A screen of films that contain bismuth for a target band gap

Using PBEsol in the unnamed code, we went through 10 films that contain bismuth one candidate at a time, looking for one with a band gap of 1.44 eV, within 0.06 eV. The following table collects the mean nearest-neighbour distance for each candidate, as obtained in earlier calculations.

| candidate | crystal structure | film | mean nearest-neighbour distance (Å) |
|---|---|---|---|
| Pb2Bi2Te5(010) | Cm | 9.5 Å | 3.022 |
| In2Ag3BiO6(010) | C2/m | 15.3 Å | 2.086 |
| Na3Bi(0001) | P6_3/mmc | 14.0 Å | 3.247 |
| SnBi(001) | Cmce | 9.7 Å | 3.076 |
| AlGaBi2(11-20) | P3m1 | 11.2 Å | 2.724 |
| LaBi2(110) | Cmce | 6.9 Å | 3.217 |
| Sr2Ca2BiSbO(100) | I4mm | 4.8 Å | 2.679 |
| Ga5Bi3P2(110) | – | 11 Å, P at the surface | 2.539 |
| In3BiS6(010) | P2_1/m | 3.9 Å | 2.455 |
| In3Hg2Sn5Bi5(100) | – | 9 Å, Hg at the surface | 3.112 |

We are guided by earlier results for films that contain bismuth, in which a larger mean nearest-neighbour distance mostly came with a smaller band gap.

The search starts with SnBi(001), which gives 0.00 eV. This is too low, so we turn to a crystal with a smaller mean nearest-neighbour distance: In3BiS6(010), whose mean nearest-neighbour distance is 2.455 Å. It gives 1.81 eV. Drawing a straight line through the last two points, we expect the target at a mean nearest-neighbour distance of roughly 2.582 Å. Ga5Bi3P2(110), at 2.539 Å, is the nearest of those remaining and gives 0.00 eV. In short, the search comes up empty. Judging by the results so far and the rule we followed, the wanted crystal should have a mean nearest-neighbour distance between 2.455 Å and 2.539 Å, but the candidates not yet computed all lie outside this range. The closest value we obtained was 1.81 eV, for In3BiS6(010).